Which of 13 films that contain magnesium has an ionisation energy of 6.20 eV, within 0.10 eV? To find out, I calculated the ionisation energy of the candidates one at a time with HSE06@PBE in GPAW. For the structures themselves, I relied on an earlier relaxation with PBEsol.

From earlier calculations, the band gap of every candidate is already known. The values are as follows.

\begin{tabular}{lrrr}
\hline
candidate & crystal structure & film & band gap (eV) \\
\hline
MgZn3S4(11-20) & P3m1 & 5.7 Å & 4.05 \\
Mg2HgSi3N6(110) & – & 10 Å, Hg at the surface & 3.36 \\
Mg4ZnO5(100) & – & 13 Å, Mg at the surface & 1.78 \\
MgCdTe2(11-20) & P3m1 & 11.4 Å & 2.68 \\
Mg2As2O7(110) & C2/m & 5.1 Å & 5.32 \\
MgZn3Se2S2(11-20) & P3m1 & 5.9 Å & 3.56 \\
CaMgC2N4(010) & C2/m & 8.6 Å & 4.09 \\
CaMg2Sb2(0001) & – & 8 Å, Mg at the surface & 2.26 \\
MgZnO2(100) & Pmn2\_1 & 9.8 Å & 3.88 \\
MgZnTe2(11-20) & R3m & 11.0 Å & 2.74 \\
MgSnS2(001) & – & 10 Å, Sn at the surface & 1.31 \\
Mg3TeSeS(11-20) & P3m1 & 4.2 Å & 3.77 \\
Mg2Pt3O8(0001) & R-3m & 9.7 Å & 3.54 \\
\hline
\end{tabular}

For films that contain magnesium, earlier results indicate that the ionisation energy is mostly higher where the band gap is larger. The choice of candidates followed this.

For Mg3TeSeS(11-20), the first candidate, the result was 6.69 eV. This value is too high. A smaller band gap was called for, so I chose Mg2HgSi3N6(110), at 3.36 eV, which gave 6.46 eV. The last two results, taken on a straight line, point to a band gap of about 2.90 eV. With 2.74 eV, MgZnTe2(11-20) comes nearest of the remaining candidates, and its result was 5.92 eV. I regret that the search ended without finding a crystal that meets the requirement. By the rule that guided it and by the results obtained, the band gap of the wanted crystal should fall between 2.74 eV and 3.36 eV. No untried candidate lies in that interval. Of all the crystals computed, Mg2HgSi3N6(110) came closest, with 6.46 eV.